### Identification among films with (11-20) faces that contain carbon of a crystal with a given work function

From a set of 11 films with (11-20) faces that contain carbon, a crystal with a work function of 3.37 eV (tolerance 0.05 eV) is sought. The calculations are carried out with PBE in the unnamed plane-wave code, for one candidate at a time.

The mean nearest-neighbour distance of each candidate is known from earlier calculations and is listed below.

| candidate | crystal structure | film | mean nearest-neighbour distance (Å) |
|---|---|---|---|
| Ge2PbC(11-20) | P-6m2 | 7.9 Å | 2.13 |
| WSi3C4(11-20) | P3m1 | 4.7 Å | 1.84 |
| Nb3VC2(11-20) | P3m1 | 6.2 Å | 2.07 |
| HfNb2VC4(11-20) | R3m | 7.9 Å | 2.10 |
| HfNbCN(11-20) | R3m | 4.8 Å | 2.16 |
| Nb3CN2(11-20) | P-6m2 | 9.0 Å | 2.15 |
| TaSi2SnC2(11-20) | P3m1 | 9.3 Å | 2.04 |
| Ti4Al2CN(11-20) | P-3m1 | 6.1 Å | 2.20 |
| Si4Ge2SnC3(11-20) | R3m | 5.3 Å | 2.02 |
| MoC(11-20) | WC type | 5.8 Å | 2.09 |
| GeC(11-20) | R-3m | 9.8 Å | 1.74 |

The search is guided by earlier results for films with (11-20) faces that contain carbon: in these, a larger mean nearest-neighbour distance is mostly accompanied by a smaller work function.

Calculated first, GeC(11-20) gives a work function of 4.50 eV.

That is too high, so the next candidate has a larger mean nearest-neighbour distance: Nb3VC2(11-20), at 2.07 Å. It gives 3.34 eV.

This crystal therefore meets the target of 3.37 eV within the tolerance and is the one sought.